## Search over pressure for a target lattice parameter c of TiH2 (I4/mmm)

This search looks for the pressure that gives TiH2 (I4/mmm) a lattice parameter c of 4.156 Å ± 0.005 Å. The runs are made with PBE in VASP 6.6.1. The available settings are limited to 0, 2.5, 5 and 7.5 GPa.

At 7.5 GPa, the first calculation gives 4.090 Å. So far the value is too low. It is known that pressure usually shortens the lattice parameters. This points to 5 GPa as the next setting. The result is 4.122 Å.

The linear estimate from the last two runs is about 2.3 GPa. The next run uses the nearest available setting, 2.5 GPa, and gives 4.155 Å. This lies within the tolerance. The search ends after three runs.